Among 14 crystals that contain cobalt, I look for one with a Fermi velocity of 7.29 ×10⁵ m/s, allowing 0.20 ×10⁵ m/s either way. Each candidate is calculated separately with rVV10 in VASP. For every candidate I already know the mean atomic mass, as the following table shows.

| candidate | structure | mean atomic mass (u) |
|---|---|---|
| AlCo | CsCl type | 42.96 |
| MnCoNiSn | F-43m | 72.82 |
| CoCu2Au | F-43m | 95.75 |
| CoBN2 | P-6m2 | 24.44 |
| InCo2Ni | I4/mmm | 72.84 |
| MnCoNiGe | F-43m | 61.30 |
| MnCoNiSi | F-43m | 50.16 |
| CoSn | NiAs type | 88.82 |
| CoSi2 | fluorite | 38.37 |
| CoI2 | CdI2 type | 104.24 |
| FeCo2 | P-3m1 | 57.90 |
| CoNi | R-3m | 58.81 |
| NbCoSb | half-Heusler | 91.20 |
| MnCoNiPb | F-43m | 94.94 |

For crystals that contain cobalt, earlier results suggest that the Fermi velocity is mostly lower where the mean atomic mass is higher. I let this guide the search.

1. For CoNi, the first crystal I calculate, the result is 3.24 ×10⁵ m/s.
2. The value falls short of the target, so I move to CoSi2, whose mean atomic mass of 38.37 u is lower. The calculation gives 7.26 ×10⁵ m/s.

This is the crystal I was looking for, so the search ends here.